Suppose we need a minimum direct gap of 7.2 eV, within 0.2 eV, and have 10 crystals that contain chlorine to choose from. Using PBE0 in Quantum ESPRESSO 7.5, we calculate the minimum direct gap of one candidate after another. The structures used here come from an earlier relaxation with r2SCAN+D3(BJ), a different method. The mean atomic mass of every candidate is already known:

| candidate | mean atomic mass (u) |
|---|---|
| Na2CdCl2F2 (P4/mmm) | 38.2 |
| Cs2CdCl2F2 (P4/mmm) | 69.6 |
| LiCl (CsCl type) | 21.2 |
| LiCl (zinc blende) | 21.2 |
| Rb2CdCl2F2 (P4/mmm) | 56.0 |
| LiCl (I4/mmm) | 21.2 |
| LiCl (rock salt) | 21.2 |
| PCl2 (P-1) | 34.0 |
| K2CdCl2F2 (P4/mmm) | 42.8 |
| TiCl2F2 (Cmmm) | 31.4 |

We can use a trend from earlier results: in crystals that contain chlorine, a higher mean atomic mass usually comes with a smaller minimum direct gap.

We start with Rb2CdCl2F2. Its minimum direct gap comes out as 6.1 eV. Since the value is too low, the next candidate has a lower mean atomic mass: K2CdCl2F2 with 42.8 u, giving 6.2 eV. That is too low, so the next crystal should have a lower mean atomic mass: TiCl2F2, with 31.4 u. It gives 3.4 eV. The result for TiCl2F2 moved away from the target, against the rule of thumb, so mean atomic mass is not all that counts. We continue the search. Since the value is too low, the next candidate has a lower mean atomic mass: LiCl (CsCl type) with 21.2 u, giving 7.2 eV. This is the crystal we were looking for.